### Finding the thickness of a film with (10-10) faces at which Co2Rh (CdI2 type) reaches a target mean nearest-neighbour distance

Using SevenNet with SevenNet-0, we search for the thickness of a film with (10-10) faces that gives Co2Rh (CdI2 type) a mean nearest-neighbour distance of 2.441 Å, accepting any result within 0.001 Å of this value. Only the settings 4.5, 6.8, 9 and 11.3 Å are admissible in the runs, which means that the search proceeds over these values alone.

The first run, at 4.5 Å, gives 2.399 Å. With the first run placed at the outermost setting and its result below the target, every remaining candidate lies on one side. The next step is 9 Å, and it gives 2.441 Å. The result therefore agrees with the target of 2.441 Å within the tolerance, and no further runs are needed.